**Finding a crystal with a chosen bulk modulus among crystals that contain aluminium**

This search goes through 11 crystals that contain aluminium to find one with a bulk modulus of 108.79 GPa within 7.00 GPa. The calculations use PBEsol in VASP, one crystal at a time.

For each candidate, the volume per atom is already known from previous calculations. The values are:

\begin{tabular}{lrr}
\hline
candidate & structure & volume per atom (Å³) \\
\hline
BaAlGe & P-6m2 & 27.49 \\
Al2InAsP2 & I-4m2 & 22.81 \\
Y2AlN3 & Immm & 12.53 \\
Al2CoNi & Cmmm & 11.51 \\
Al4Pt & I4/mmm & 15.49 \\
AlInSe2 & Pmn2\_1 & 23.86 \\
ZrAl2 & P6/mmm & 17.71 \\
Ti2Al3Co & P4mm & 14.41 \\
Sc2AlGa3N6 & P2/m & 9.90 \\
AlGaInAs3 & Imm2 & 24.51 \\
Sc2Al2GaN5 & R-3m & 9.69 \\
\hline
\end{tabular}

Among crystals that contain aluminium, a larger volume per atom has mostly gone together with a lower bulk modulus in earlier results. The search uses this as a guide. The search begins with Al2InAsP2. Its calculated bulk modulus is 75.12 GPa. Since the value is too low, the next candidate is ZrAl2, with a smaller volume per atom of 17.71 Å³. Its result is 113.35 GPa. This crystal is the one sought, and the search ends with two runs in total.